Which of 11 crystals of three elements has a band gap of 2.5 eV, within 0.1 eV? To answer this, the band gap is calculated with HSE06 in VASP for one candidate after another. The calculations were performed on crystal structures previously relaxed with PBEsol. The following table gives the mean atomic mass of every candidate. These values are known beforehand.

<table>
<tr><th>candidate</th><th>structure</th><th>mean atomic mass (u)</th></tr>
<tr><td>YAgTe2</td><td>P-42_1m</td><td>113</td></tr>
<tr><td>Ge2Sb2Te5</td><td>Cm</td><td>114</td></tr>
<tr><td>RbAuS</td><td>Cmcm</td><td>105</td></tr>
<tr><td>CsLuS2</td><td>P6_3/mmc</td><td>93</td></tr>
<tr><td>LuPdSb</td><td>half-Heusler</td><td>134</td></tr>
<tr><td>Pb2PH</td><td>P3m1</td><td>112</td></tr>
<tr><td>ScGaN2</td><td>R3m</td><td>36</td></tr>
<tr><td>HgAl2Se4</td><td>I-4</td><td>81</td></tr>
<tr><td>SrBrF</td><td>P4/nmm</td><td>62</td></tr>
<tr><td>Cs2PbCl6</td><td>Fm-3m</td><td>76</td></tr>
<tr><td>MnRu3Ge4</td><td>R3</td><td>81</td></tr>
</table>

Earlier results for crystals of three elements show that those with a higher mean atomic mass mostly have a smaller band gap. This guides the choice of candidates.

A first calculation for MnRu3Ge4 gives a band gap of 0.0 eV. Since the value is too low, the next choice is ScGaN2, with a lower mean atomic mass of 36 u. The result is 3.3 eV. This is too high, so the next candidate has a higher mean atomic mass: SrBrF, whose mean atomic mass is 62 u. It gives 6.4 eV. Against expectation, SrBrF lies further from the target. The mean atomic mass alone does not decide the outcome, so the search goes on. Since the value is too high, the next choice is Cs2PbCl6, with a higher mean atomic mass of 76 u. The result is 2.6 eV. This crystal meets the requirement, and the search ends here.